The aim here is to find the strain along [11-20] under uniaxial stress at which the volume per atom of CdPbTeSe (R3m) reaches 28.98 Å³, within 0.02 Å³. Calculations with SevenNet-0 in SevenNet 0.13.0 provide the answer. Runs are available at -1.5, 0, +1.5 and +3 % and at no other settings.

Starting at 0 %, the calculation returns 29.08 Å³. It is known that stretching a crystal usually gives it more volume. Since the value found so far is too high, the search shifts accordingly to -1.5 %, where the result is 28.98 Å³. With that, the target of 28.98 Å³ is met within the tolerance, and two runs turned out to be enough.